**Screening crystals of four elements by effective electron mass**

Here 12 crystals of four elements are searched for an effective electron mass of 0.595 mₑ, within 0.020 mₑ, with one candidate at a time calculated by r2SCAN in VASP 6.6.1. The table below summarises the minimum direct gap of the candidates, known from earlier calculations.

<table>
<tr><th>candidate</th><th>structure</th><th>minimum direct gap (eV)</th></tr>
<tr><td>Zn4Te2SeS</td><td>Cm</td><td>1.380</td></tr>
<tr><td>Al2GaSb2P</td><td>Imm2</td><td>0.875</td></tr>
<tr><td>Sc3Al2InN6</td><td>Amm2</td><td>1.817</td></tr>
<tr><td>BaAl2B2O7</td><td>R32</td><td>5.300</td></tr>
<tr><td>NaLiNb2O6</td><td>R3</td><td>3.764</td></tr>
<tr><td>Mg2Hg2Te3S</td><td>Pmm2</td><td>0.765</td></tr>
<tr><td>YInCd2O5</td><td>P6_3/mmc</td><td>1.437</td></tr>
<tr><td>YScAl2N4</td><td>P4/mmm</td><td>0.869</td></tr>
<tr><td>CsNa2ScF6</td><td>I4/m</td><td>5.881</td></tr>
<tr><td>HfGeN2O</td><td>Cc</td><td>3.902</td></tr>
<tr><td>Y2Sc5InN8</td><td>C222</td><td>0.891</td></tr>
<tr><td>HfTiGe2O6</td><td>Fm-3m</td><td>2.069</td></tr>
</table>

The choice is guided by earlier results for crystals of four elements: in these, a larger minimum direct gap mostly comes with a larger effective electron mass. The first candidate is BaAl2B2O7, and its effective electron mass comes out as 0.540 mₑ. That is too low, so a crystal with a larger minimum direct gap comes next: CsNa2ScF6, whose minimum direct gap is 5.881 eV. It gives 0.595 mₑ. The crystal thus meets the target within the tolerance, and the search ended.